### Finding the biaxial strain in the (100) plane that gives Hf3TiN4 (P2_1/m) a chosen density

The task is to find the biaxial strain in the (100) plane at which the density of Hf3TiN4 (P2_1/m) reaches 12.394 g/cm³, within 0.040 g/cm³. Calculations with PBEsol in VASP 6.6.1 answer it. The search is limited to -2.4, -1.2, 0, +1.2 and +2.4 %. Runs cannot be made at any other setting.

The first run is at 0 %. It gives 12.182 g/cm³. The value so far is too low. It is known that stretching a crystal usually lowers its density. The next setting is therefore -2.4 %. It gives 12.556 g/cm³. The last two runs suggest, on a straight line, a setting of about -1.4 %. The nearest available one is -1.2 %. At -1.2 %, the value is 12.370 g/cm³. The result meets the target of 12.394 g/cm³ within the tolerance. The search stops after three runs.